## A search for a wanted volume per atom among crystals of space group I4_1/amd

We search 10 crystals of space group I4_1/amd for one with a volume per atom of 21.9 Å³. A deviation of up to 0.2 Å³ is accepted. Each candidate is calculated in turn with PBEsol in Quantum ESPRESSO 7.5. For every candidate, the mean atomic mass is known beforehand. The following table gives it.

| candidate | mean atomic mass (u) |
|---|---|
| SnO2 | 50.24 |
| ScGaN2 | 35.67 |
| Li3AlN2 | 12.64 |
| CrCdO4 | 38.07 |
| V2N | 38.63 |
| Ti2C | 35.91 |
| SrCu2O2 | 49.34 |
| BaLi4N2 | 27.59 |
| Fe2PSe5 | 67.19 |
| TiB2 | 23.16 |

We use a rule from earlier results for crystals of space group I4_1/amd. In these crystals, the volume per atom mostly rises with the mean atomic mass. So a higher mean atomic mass points to a larger volume per atom. The first candidate is Ti2C. Its volume per atom comes out at 13.0 Å³. This is below the target. A higher mean atomic mass should help. Fe2PSe5 has a mean atomic mass of 67.19 u, and its result is 22.0 Å³. This is within the tolerance of the target. This crystal is the one we were looking for.